Tuning the density of states near the Fermi level of HfVN2 (P-6m2) through the biaxial strain in the (0001) plane

To find the biaxial strain in the (0001) plane at which HfVN2 (P-6m2) attains a density of states near the Fermi level of 0.38 states/eV per atom, within 0.01 states/eV per atom, we performed a series of PBEsol calculations with VASP. Since runs are possible only at -1.2, 0, +1.2 and +2.4 %, the answer is restricted to these values.

We began at 0 %, where the calculation yields 0.43 states/eV per atom. As this exceeds the target and the direction of the dependence was not yet known, we made a second run at -1.2 % and obtained 0.38 states/eV per atom. This value lies within the tolerance, so the search was complete after two runs.